**Selection by effective electron mass from crystals that contain barium**

Candidates are taken from 10 crystals that contain barium and calculated one by one with FLEUR MaX-R8.1 at the PBEsol level, until one has an effective electron mass within 0.010 mₑ of 0.379 mₑ. Structure relaxation was carried out with PBE prior to the calculations reported here. Earlier calculations give the following band gap for each candidate.

```json
[
  {"candidate": "Ba2ZrPbO6", "structure": "Fm-3m", "band gap (eV)": 1.91},
  {"candidate": "Ba2ZrTiO6", "structure": "Fm-3m", "band gap (eV)": 2.27},
  {"candidate": "CsBaI3", "structure": "cubic perovskite", "band gap (eV)": 3.44},
  {"candidate": "BaPbF4", "structure": "R-3m", "band gap (eV)": 4.64},
  {"candidate": "BaTiO3", "structure": "cubic perovskite", "band gap (eV)": 1.71},
  {"candidate": "Ba2TiPbO6", "structure": "Fm-3m", "band gap (eV)": 1.28},
  {"candidate": "BaSrF4", "structure": "P4/mmm", "band gap (eV)": 6.31},
  {"candidate": "Ba2ClOF", "structure": "Cmme", "band gap (eV)": 3.05},
  {"candidate": "BaLiBi", "structure": "P-62m", "band gap (eV)": 0.49},
  {"candidate": "BaLiPdH3", "structure": "P6_3/mmc", "band gap (eV)": 1.24}
]
```

Earlier results for crystals that contain barium show that those with a larger band gap mostly have a larger effective electron mass. This guides the choice of candidates. First calculated: BaLiBi, with an effective electron mass of 0.097 mₑ. Below target. A candidate with a larger band gap is taken: CsBaI3, band gap = 3.44 eV, giving 0.380 mₑ. The result matches 0.379 mₑ, so this crystal is the one sought. The search ends after two runs.